This workflow looks for the biaxial strain in the (0001) plane that brings the strain normal to the plane of FeCoSi4 (R-3m) to −2.2 %, with a tolerance of 0.3 %. The calculations use PBE in CP2K. The set of settings for which runs can be carried out is fixed to -2.4, -1.2, +1.2 and +2.4 %.

The search starts at −2.4 %, where the result is 3.0 %. So far the value is too high. It is known that a crystal that is stretched in a plane usually gets thinner across it, and this points to −1.2 % as the next setting. The run there returns 1.4 %.

From the last two runs, a linear estimate puts the target at about +1.5 %. The run is made at +1.2 %, the nearest available setting, and gives −1.2 %. A straight line through the last two runs reaches the target at about +2.1 %. The nearest available setting is +2.4 %, which gives −2.2 %. That is close enough to the target of −2.2 %, and the search stops after four runs.